Biaxial strain in the (0001) plane as a control on the minimum direct gap of RbBe2BO3F2 (R32)

Using PBE0@PBE in GPAW, we look for the biaxial strain in the (0001) plane that brings the minimum direct gap of RbBe2BO3F2 (R32) to 8.38 eV, allowing a tolerance of 0.02 eV. The structures used here had previously been relaxed with PBEsol. Calculations are available only at the following settings: -3.6, -2.4, -1.2 and 0 %.

At 0 %, the initial run returns 8.70 eV. A value that is too high at the very end of the range leaves only one direction open. The search accordingly moves to -2.4 %, where the result is 8.52 eV.

Fitting a straight line to the last two results gives an estimate of about -4.3 %. The nearest available choice is -3.6 %, where the calculation returns 8.38 eV. This meets the target of 8.38 eV within the tolerance, which concludes the search after three runs.